Which of the crystals that contain germanium has the required transverse speed of sound

We look among 12 crystals that contain germanium for one with a transverse speed of sound of 3.632 km/s, to within 0.100 km/s. Each candidate is calculated separately with MACE-MPA-0 in MACE. For each candidate the mean atomic mass is known in advance. The values are as follows.

| candidate | structure | mean atomic mass (u) |
|---|---|---|
| ZrHfGe2O8 | I-4 | 45.2 |
| Si3Ge2PbC6 | P31m | 42.4 |
| PdGeAs | half-Heusler | 84.7 |
| Pt2SiGe | Pmn2_1 | 122.7 |
| Pd2SiGe | Pmc2_1 | 78.4 |
| Si4GeSn | Cm | 50.6 |
| SiGe2SnO8 | Cmmm | 35.0 |
| Zr3Ge4Sn | P-43m | 85.4 |
| SiGePb2O8 | Pm | 53.6 |
| TiVGe | P-62m | 57.1 |
| Ti2InGe | P6_3/mmc | 70.8 |
| PdPt3SiGe3 | Pm | 117.2 |

In earlier results for crystals that contain germanium, candidates with a higher mean atomic mass mostly showed a lower transverse speed of sound. That trend guides the selection here.

Starting with TiVGe, we obtain 3.327 km/s. That is below the target, so the next candidate should have a lower mean atomic mass: Si4GeSn, whose mean atomic mass is 50.6 u. It gives 2.850 km/s. The rule of thumb failed for Si4GeSn, whose result moved away from the target. Mean atomic mass is only part of the picture, and the search goes on. To bring the value up toward the target, we try a lower mean atomic mass. SiGe2SnO8, at 35.0 u, gives 4.703 km/s. A straight line through the last two results suggests a mean atomic mass near 44.0 u. ZrHfGe2O8, at 45.2 u, is the nearest remaining candidate and yields 3.591 km/s. That meets the requirement, and this crystal is the one the search was after. The search took four runs.